The question is at which strain along [0001] under uniaxial stress the band gap of Cd6TeSe3S2 (P31m) reaches 0.711 eV, within 0.006 eV. Calculations with PBEsol in Quantum ESPRESSO 7.5 are used to answer it. No settings other than -1.2, 0, +1.2 and +2.4 % could be computed in this series.

At +2.4 %, the result was 0.601 eV. Because the first run was made at the extreme setting and its result was too low, the search can proceed in one direction only. The run at +1.2 % followed and gave 0.648 eV. The last two results, joined by a straight line, indicate roughly -0.4 %. At 0 %, the closest setting, the result was 0.690 eV. Since the last step did not go far enough, -1.2 % was tried next. The result was 0.714 eV. The target is thus met within the tolerance, and the search concludes. Interpolating between the runs, exactly 0.711 eV would be reached at about -1.05 %.